### Screening crystals that contain magnesium for a chosen effective hole mass

The question here is which of 10 crystals that contain magnesium has an effective hole mass of 0.358 mₑ, within 0.080 mₑ. We calculate the effective hole mass one candidate at a time with r2SCAN in GPAW 26.7.0.

From earlier calculations, we already know the band gap of each candidate:

| candidate | structure | band gap (eV) |
|---|---|---|
| MgZnAl4O8 | Cm | 4.1 |
| MgGeAsP | P-4 | 1.6 |
| MgZn7Se2S6 | P3m1 | 2.2 |
| Mg2Hg2SeS3 | P3m1 | 1.0 |
| Mg2Cd3Hg3S8 | P222 | 1.4 |
| MgCdSn2O6 | R3 | 2.4 |
| CsMgI3 | P6_3/mmc | 3.7 |
| MgCdC2S6 | R-3 | 1.1 |
| MgPb2TeSe2 | Immm | 0.5 |
| MgSe | wurtzite | 3.4 |

Earlier results give a useful rule for crystals that contain magnesium: where the band gap is larger, the effective hole mass is mostly larger as well. We let this guide the choice.

1. We begin with MgZn7Se2S6. The calculation gives 0.454 mₑ.
2. The result exceeds the target, so a smaller band gap is needed. Mg2Cd3Hg3S8 has 1.4 eV and gives 0.374 mₑ.

That matches the target of 0.358 mₑ, and we can stop after two runs.